For Ta3S4 (C2/m), which share of S replaced by Se gives a formation energy of -0.863 eV/atom, within 0.010 eV/atom? We answer this with calculations in MACE, using MACE-MPA-0. Calculations can be run only at the following settings: 0, 25, 50, 75 and 100 %.

The first run, at 75 %, gives -0.693 eV/atom. That is too high, and one run does not show which way to go, so a second run is made at 25 %. It gives -0.870 eV/atom. Since this is close enough to -0.863 eV/atom, the search ends at this point. If we interpolate between the runs, the value of exactly -0.863 eV/atom corresponds to about 27.0 %.